## Si2Sn (I4_1/amd): matching a target lattice parameter c through the share of Sn replaced by C

The task was to find the share of Sn replaced by C that brought the lattice parameter c of Si2Sn (I4_1/amd) to 17.54 Å, within 0.10 Å. Each run was a PET-OMat-S calculation done in UPET 0.3.1. We could only run calculations at 0, 25, 50, 75 and 100 %, so we limited the search to these settings.

Our first run was at 100 %. It gave 14.68 Å.

We had started at one end of the range, and the result there was already too low. Because no setting lay further out on that side, the search could only continue in the other direction. The next run used 75 % and returned 15.06 Å.

The value moved toward the target but did not reach it. We went further to 25 %, which gave 16.48 Å.

The last step went the right way but not far enough. We moved further, to 0 %, and got 17.58 Å.

This met the target of 17.54 Å within the tolerance, so we stopped.

Between the runs, an interpolation gave about 0.9 % as the setting for exactly 17.54 Å.